Here the candidates are 12 crystals that contain phosphorus, and the target is a band gap of 0.7 eV within 0.1 eV. We compute it with r2SCAN in GPAW 26.7.0 for one crystal at a time.

For each candidate we already have the mean atomic mass, which is shown here.

```
candidate    structure  mean atomic mass (u)
Al2In4Sb3P3         Cm                    81
K3P              Fm-3m                    37
In2AsP          P4/mmm                    84
Au3PTe4          I-42m                   142
TaWMoP3           Amm2                    92
Al6As3P2N         P31m                    39
AlIn3As2P2        Fmm2                    73
AlIn3BP5            Cm                    54
Ta3Nb3P4C2       P-3m1                    81
In3AsP2           Pmm2                    80
Mg2PBr           P-6m2                    40
BaCa2AsP          P4mm                    65
```

In earlier work on crystals that contain phosphorus, crystals with a higher mean atomic mass mostly had a smaller band gap. We rely on this trend, within crystals that contain phosphorus, to pick the next candidate.

The first candidate is TaWMoP3, and its band gap comes out as 0.0 eV.

The result is below target, so AlIn3BP5, with a lower mean atomic mass of 54 u, is next. It gives 0.7 eV.

So this is the crystal we were looking for.